# Tuning the band gap of SiO2 (rutile) by pressure

We want the pressure at which SiO2 (rutile) has a band gap of 8.546 eV, with a tolerance of 0.020 eV. Each run is a PBE0@PBE calculation in GPAW. The structures used here are not relaxed with the same method. They were relaxed earlier with PBEsol. Only the following settings can be used in a run: 0, 2.5, 5 and 7.5 GPa.

The first run, at 0 GPa, gives 8.256 eV. The result of the first run, made at the edge of the range of settings, was below the target. This leaves settings on one side only. Of these, 5 GPa is run next, with the result 8.540 eV. The result meets the target of 8.546 eV within the tolerance. The search stops here.